I looked among 13 films with (11-20) faces for an ionisation energy of 2.19 eV, within 0.20 eV. The ionisation energy was calculated for one candidate after another, with TPSS in VASP 6.6.1. I had relaxed the crystal structures with PBEsol before these calculations.

Earlier calculations give the band gap of all candidates, as listed below.

| candidate | crystal structure | film | band gap (eV) |
|---|---|---|---|
| RbKPtC2(11-20) | – | 10 Å, Rb at the surface | 0.773 |
| ScInN2(11-20) | P3m1 | 7.1 Å | 1.403 |
| BN(11-20) | wurtzite | 12.7 Å | 4.163 |
| SrMg2Bi2(11-20) | P-3m1 | 9.6 Å | 0.856 |
| Cd3TeSe2(11-20) | P3m1 | 8.8 Å | 1.526 |
| MgCd2S3(11-20) | P3m1 | 4.1 Å | 2.763 |
| CdHg2S3(11-20) | P3m1 | 8.3 Å | 1.146 |
| GeSe(11-20) | R3m | 15.7 Å | 0.597 |
| AlGaIn3As5(11-20) | R3m | 8.4 Å | 1.157 |
| K2PtC2(11-20) | – | 10 Å, K at the surface | 0.644 |
| AlGa2SbP2(11-20) | – | 8 Å, Sb at the surface | 0.935 |
| CsKPtC2(11-20) | – | 10 Å, Cs at the surface | 0.879 |
| Zn2SeS(11-20) | R3m | 5.8 Å | 2.253 |

For films with (11-20) faces, earlier results indicate that a larger band gap mostly goes with a higher ionisation energy, and I chose the candidates with this in mind.

1. The first candidate is ScInN2(11-20), and its ionisation energy comes out as 4.50 eV.
2. The result lies above the target, so the next candidate was K2PtC2(11-20), with a smaller band gap of 0.644 eV. Its result is 2.12 eV.

So this is the crystal that the search was meant to find, reached after two runs.